I want the pressure at which TiSi2 (Fddd) has a lattice parameter c of 8.41 Å, to within 0.01 Å. To find it, I run PBEsol calculations in Quantum ESPRESSO 7.5. For the calculations, I am limited to 0, 1.5, 3 and 6 GPa.

I start at 0 GPa, which gives 8.50 Å. 1.5 GPa is the next setting I try, because the value is too high and pressure usually shortens the lattice parameters. It yields 8.47 Å. Still not far enough. I move on to 3 GPa and obtain 8.45 Å. A linear estimate from the last two runs puts the target at about 6.0 GPa. I use the nearest setting, 6 GPa, and obtain 8.41 Å. This satisfies the tolerance, so no further run is needed.